Question: which of 11 crystals that contain oxygen has a mean nearest-neighbour distance of 2.260 Å, within 0.020 Å? The mean nearest-neighbour distance is calculated with BEEF-vdW in VASP, one candidate at a time.

Already known for every candidate is its mean atomic mass:

\begin{tabular}{lr}
\hline
candidate & mean atomic mass (u) \\
\hline
LuBiO4 (I4\_1/a) & 74.66 \\
V2O5 (C2/c) & 25.98 \\
SrBiAsO6 (P312) & 51.95 \\
Sb2SeO2 (I4/mmm) & 70.90 \\
VGaO4 (P2/c) & 30.78 \\
BaBiAsO6 (P312) & 57.47 \\
BiO2 (I4\_1/amd) & 80.33 \\
Ca2NbO4 (I4/mmm) & 33.87 \\
GaO (I4/mmm) & 42.86 \\
P2SeO2 (I4/mmm) & 34.58 \\
TiNiO3 (R-3) & 30.91 \\
\hline
\end{tabular}

The choice uses a trend from earlier results for crystals that contain oxygen: where the mean atomic mass is higher, the mean nearest-neighbour distance is mostly larger.

1. For TiNiO3, the first candidate, the mean nearest-neighbour distance is 1.919 Å.
2. The result is below the target. A higher mean atomic mass is needed, so BaBiAsO6 (57.47 u) comes next and gives 2.014 Å.
3. To raise the result, the next crystal has a higher mean atomic mass: LuBiO4, 74.66 u, giving 2.110 Å.
4. Too low, so next a crystal with a higher mean atomic mass: BiO2, at 80.33 u. It gives 2.255 Å.

That is the crystal we were looking for, found after four runs.